### Adjusting strain along [110] under uniaxial stress to reach a chosen density for Ba2TaFeO6 (P4/mmm)

Runs with PBEsol in VASP are used to pin down the strain along [110] under uniaxial stress at which the density of Ba2TaFeO6 (P4/mmm) equals 7.751 g/cm³, to within 0.008 g/cm³. We can run at -4.5, -3, -1.5 and 0 % and at no other settings.

First run at 0 %: 7.690 g/cm³. Current result too low. Physically, stretching a crystal usually lowers its density. That points towards -3 %, which returns 7.775 g/cm³. The last two runs, joined by a straight line, point to roughly -2.2 %. Running at -1.5 %, the nearest available, gives 7.735 g/cm³. Closing this one unmatched. -1.5 % is the closest result (7.735 g/cm³), but like its neighbour it sits outside the tolerance. Since 7.751 g/cm³ lies between the results for -3 % and -1.5 %, a straight-line estimate puts it at about -2.1 %.